The aim of this part of the work was to locate the thickness of a film with (100) faces for which the mean nearest-neighbour distance of TaNbP2 (Imm2) equals 2.4731 Å within a tolerance of 0.0010 Å. The calculations were carried out with PET-MAD-S 1.6 in UPET. Since runs are possible only at 5, 6.7, 8.3 and 10 Å, the answer is restricted to these values.

An initial calculation at 6.7 Å yields 2.4606 Å. The result lies below the target. Because one run alone does not indicate the direction of change, we carried out a second calculation at 5 Å, which yields 2.4589 Å.

The value moved away from the target with the last step, so a run on the opposite side, at 8.3 Å, was carried out and gives 2.4736 Å. The run at 8.3 Å meets the target with a value of 2.4736 Å, concluding the search after three runs.